**Finding the pressure that gives Sr2CrN3 (P-1) a target lattice parameter a**

At which pressure does the lattice parameter a of Sr2CrN3 (P-1) come to 5.575 Å, within 0.010 Å? To answer this, PBEsol calculations are run in SIESTA at several settings. The set of settings for which runs can be carried out is fixed to 0, 3, 6 and 12 GPa.

The search starts at 0 GPa, where the result is 5.663 Å. A result that is too high can be corrected with a known relation, namely that pressure usually shortens the lattice parameters. Following it, the search continues at 6 GPa, which gives 5.506 Å. A linear estimate from the last two results places the target near 3.4 GPa. The next run is therefore at 3 GPa, the closest setting available, and it gives 5.578 Å. With this result inside the tolerance, the workflow stops, having used three runs in total.

The runs discussed so far appear below, listed in the order in which they were made.

```
pressure (GPa)  a (Å)
0               5.663
6               5.506
3               5.578
```